Dependence of the density of V6CoNi (Pm-3) on strain along [001] under uniaxial stress

The question addressed here is at which strain along [001] under uniaxial stress the density of V6CoNi (Pm-3) reaches 6.922 g/cm³, within 0.006 g/cm³. It is answered by PET-OMat-S calculations in UPET. Runs can be performed at 0, +1, +2 and +3 % and at no other settings.

The first run, at 0 %, gives 6.962 g/cm³.

The current value is too high. It is known that stretching a crystal usually lowers its density. The search therefore moves to +2 %, which yields 6.883 g/cm³.

A straight line through the last two runs reaches the target at about +1.0 %. The nearest available setting, +1 %, gives 6.922 g/cm³.

This value meets the target of 6.922 g/cm³ within the tolerance, and no further run is needed.